The aim of this part of the work was to locate the pressure for which the volume per atom of SrZrAl2O6 (Imm2) equals 10.21 Å³ within a tolerance of 0.02 Å³. The calculations were carried out with rigid-ion Morse in LAMMPS. Since runs are possible only at 0, 1.5, 3 and 6 GPa, the answer is restricted to these values.

The search started from 0 GPa, which gives a value of 10.52 Å³. It is known that pressure lowers the volume per atom. As the current result was too high, this pointed to 1.5 GPa as the next setting, and the run there gave 10.43 Å³. A straight line through the last two results reaches the target at about 5.2 GPa. The nearest available setting is 6 GPa, which gives 10.20 Å³. This value lies within the tolerance, so the search was complete after three runs.